Tuning the volume per atom of Al4GaSb5 (Imm2) by biaxial strain in the (100) plane

At what biaxial strain in the (100) plane is the volume per atom of Al4GaSb5 (Imm2) equal to 29.8 Å³, within 0.1 Å³? PET-MAD-S 1.6 calculations in UPET give the answer. The available settings are -0.75, 0, +0.75 and +1.5 %, and no others can be run.

A run at 0 % yields 29.4 Å³. So far the result is too low. Because stretching a crystal usually gives it more volume, the search moves to +1.5 %, which gives 30.0 Å³. A straight line through the two latest runs points to about +1.00 %. The run at +0.75 %, closest to it, gives 29.7 Å³. The result lies within the tolerance, so no further run is needed.